At which biaxial strain in the (0001) plane does the density of Ta2Nb2CN3 (P3m1) reach 11.43 g/cm³, within 0.01 g/cm³? I answer this with PBE calculations in VASP. I could only run the calculations at 0, +0.5, +1 and +1.5 %.

The run at 0 % comes first and gives 11.51 g/cm³.

The last result was too high. Since stretching a crystal usually lowers its density, the target lies toward +0.5 %, and that run gave 11.43 g/cm³. That is close enough to the target of 11.43 g/cm³, and the search ends here.